The question is which biaxial strain in the (001) plane brings the density of Sc4InN5 (I4/m) to 5.381 g/cm³, within 0.010 g/cm³. It is answered by PBEsol calculations carried out with VASP. Runs are available at -1.5, -0.75, 0, +0.75 and +1.5 % and at no intermediate or further settings.

The first calculation is done at +0.75 % and gives 5.224 g/cm³.

Because stretching a crystal usually lowers its density, a value that is too low indicates which side to search. The next setting was 0 %, and the result was 5.278 g/cm³.

A linear estimate based on the last two runs gives −1.43 %. This is rounded to the nearest available setting, −1.5 %, which gives 5.386 g/cm³.

This is sufficiently close to the target of 5.381 g/cm³, so the search ends after three runs.